The aim is to find the biaxial strain in the (0001) plane at which YGaN2 (P3m1) has a minimum direct gap of 2.65 eV to within 0.02 eV. Each run is a GLLB-SC calculation in GPAW. The geometries come from a prior relaxation with PBEsol. Only -3, -2, -1 and 0 % can be used as settings for the runs.

A first calculation at 0 % returns 2.37 eV. Since the first run, at the extreme setting, came out too low, the search can only move in one direction. -1 % comes next and gives 2.58 eV. The last step did not go far enough. Continuing in the same direction to -2 % yields 2.66 eV. The tolerance is met, and the search concludes.